# A worked example: the volume per atom of GaIn3TeSe3 (P3m1) as a function of the share of Ga replaced by Al

In this example, the question is at which share of Ga replaced by Al the volume per atom of GaIn3TeSe3 (P3m1) reaches 29.118 Å³, within 0.007 Å³. To answer it, we run calculations with PBE+D3(BJ) in GPAW 26.7.0. You cannot pick any value you like here. Runs are possible at 0, 33.3, 66.7 and 100 %, and at no other settings.

At 100 %, the first run comes out at 29.030 Å³. Because we started at an extreme setting and the result was too low, there is only one direction left to go. Next comes 66.7 %, which gives 29.098 Å³. The direction was right, yet the step was too small. Going on to 33.3 % gives 29.134 Å³. The search ends without a match. The target of 29.118 Å³ lies between the results for 33.3 % and 66.7 %, which are neighbouring settings, but neither result is within the tolerance. The closer one is 33.3 %, with 29.134 Å³. A straight line between the two results reaches the target at about 48 %.